This search went through 13 films with (001) faces that contain oxygen to find one with an electron affinity of 4.37 eV, within 0.10 eV, with the electron affinity obtained for each candidate in turn from PBEsol calculations in VASP.

For each candidate, the band gap was available from previous calculations. These values are listed here.

```
candidate      crystal structure                     film  band gap (eV)
SrWO4(001)                I4_1/a                    5.9 Å           4.53
MgTa2O6(001)            P4_2/mnm                    9.2 Å           2.58
LiNbO3(001)                 C2/c                    9.8 Å           2.77
ScAlO3(001)                 Pnma                    4.9 Å           3.40
Al2Si2O7(001)                  –   9 Å, Al at the surface           4.75
Zr2N2O(001)                 Pnma                   16.8 Å           0.80
ZrTiO4(001)               I4_1/a                    7.8 Å           3.07
Ta2ZnO6(001)            P4_2/mnm                    9.2 Å           2.83
MgO(001)                       –  10 Å, Mg at the surface           3.67
NbNO(001)                 P2_1/c                   10.2 Å           1.57
TiO2(001)                   Pbcn                    4.9 Å           2.52
MgGeO2(001)                 Pnma                   10.1 Å           1.75
Ag2CO3(001)               P2_1/m                    4.9 Å           1.49
```

For films with (001) faces that contain oxygen, earlier results had shown that the band gap and the electron affinity mostly moved in opposite directions, with a larger band gap giving a smaller electron affinity. We relied on this when choosing. The search began with NbNO(001). Its electron affinity was calculated as 5.33 eV. With the result too high, we chose MgTa2O6(001), whose band gap of 2.58 eV was larger. Its calculation gave 5.01 eV. A linear estimate based on the last two results gave a band gap of about 4.60 eV. SrWO4(001), with 4.53 eV, came nearest of the candidates left and gave 2.53 eV. The last two results, joined by a straight line, suggested a band gap of about 3.08 eV. The next run was therefore for ZrTiO4(001), at 3.07 eV, and gave 4.36 eV. This crystal met the requirement, and no further candidates were checked.